Matching a set band gap within crystals that contain indium

Which of the 11 crystals that contain indium reaches a band gap of 4.28 eV, within 0.10 eV, follows from calculations with PBEsol0 in VASP, run for one candidate at a time. The calculations use crystal structures relaxed beforehand with another method, PBEsol.

The candidates and their known mean atomic masses are as follows.

| candidate | structure | mean atomic mass (u) |
|---|---|---|
| ScIn3O6 | R3 | 49 |
| InAgSeS | Cc | 83 |
| InN | wurtzite | 64 |
| YScInN3 | Imm2 | 48 |
| LaIn2BiO6 | P-3m1 | 67 |
| In2AsP | P3m1 | 84 |
| Ga4InN5 | I-4 | 46 |
| YScInN3 | P3m1 | 48 |
| In3SbAsP | Imm2 | 95 |
| Ga5InAs6 | P3m1 | 76 |
| YGa2InO6 | R3 | 44 |

The search relies on a trend from earlier results for crystals that contain indium: where the mean atomic mass is higher, the band gap is mostly smaller. Starting with In2AsP, the search obtains 1.54 eV. The result falls short of the target. The search moves to a lower mean atomic mass and takes YGa2InO6 (44 u), which gives 4.84 eV. The last two results, joined by a straight line, point to a mean atomic mass of about 51 u. ScIn3O6 (49 u) lies nearest and gives 4.34 eV. This matches the target of 4.28 eV, and the search ends after three runs.